The aim is to find the biaxial strain in the (0001) plane that brings the minimum direct gap of Bi2Te3 (R-3m) to 0.40 eV, within 0.01 eV. Each run is an HSE03 calculation in VASP. The structures used here come from an earlier relaxation with PBE+D3(BJ). For reference, the available settings are -1, 0, +1 and +2 %, and no others.

The search starts at 0 %, with a result of 0.45 eV. This is too high. One run does not show which way to go, so a second run is made at +2 %. It gives 0.35 eV. A linear estimate from the last two runs puts the target near +1.0 %. The closest setting that can be used is +1 %, and it gives 0.40 eV. With this, the target of 0.40 eV is reached within the tolerance, and no further runs are needed.